### Targeting a prescribed density of states near the Fermi level of CoPtO2 (R-3m) via the thickness of a film with (11-20) faces

Calculations with PBEsol (GPAW) are used to find the thickness of a film with (11-20) faces that brings the density of states near the Fermi level of CoPtO2 (R-3m) to 0.540 states/eV per atom, within 0.010 states/eV per atom. Calculations are available only at the following settings: 4.2, 5.6, 7 and 8.4 Å.

Starting at 4.2 Å, the calculation returns 0.888 states/eV per atom.
An extreme setting was tried first. Its result was too high, which leaves only the settings on one side of it. Of these, 5.6 Å is run next and gives 0.643 states/eV per atom.
The last step moved toward the target but not far enough. The next run, at 7 Å, gives 0.580 states/eV per atom.
Since the previous step was too small, the next setting is 8.4 Å, with 0.546 states/eV per atom.
This meets the target of 0.540 states/eV per atom within tolerance, and the search stops.